I tried to determine the strain along [110] under uniaxial stress at which BaTiO3 (P4mm) reaches a transverse strain of 0.772 %, allowing a deviation of 0.080 %. All runs were done with LDA in Quantum ESPRESSO. The settings available to me were -2.4, -1.2, +1.2 and +2.4 %, and no others.

At +2.4 %, where I began, the value came out as -0.700 %. The value so far was too low. Since a crystal that is stretched in one direction usually shrinks across it, I moved to -1.2 %, which gave 0.386 %. The straight line through the two most recent points meets the target at about -2.5 %, so I chose -2.4 % as the nearest possible setting. This gave 0.819 %. Since this lies within the tolerance, I took it as the final result and stopped.